Here we search for the biaxial strain in the (0001) plane at which the minimum direct gap of ZnSiN2 (R3m) equals 2.08 eV to within 0.02 eV, using HSE06@PBE in GPAW. We took structures that had already been relaxed with PBE+D3(BJ). We can only run the calculation at -0.8, 0, +0.8 and +1.6 %.

At 0 %, the first run gives 2.18 eV. Too high so far. Since one run gives no direction, we add a run at -0.8 % and get 2.25 eV.

The linear estimate from the last two runs is about +1.14 %. The nearest setting we can use is +0.8 %, and it gives 2.11 eV. The last step went the right way but not far enough, so we go further, to +1.6 %. That gives 2.03 eV. The target of 2.08 eV lies between the results for +0.8 % and +1.6 %, which are neighbouring settings, but neither is within the tolerance. The closer one is +0.8 %, with 2.11 eV. A straight line between the two results reaches the target at about +1.10 %.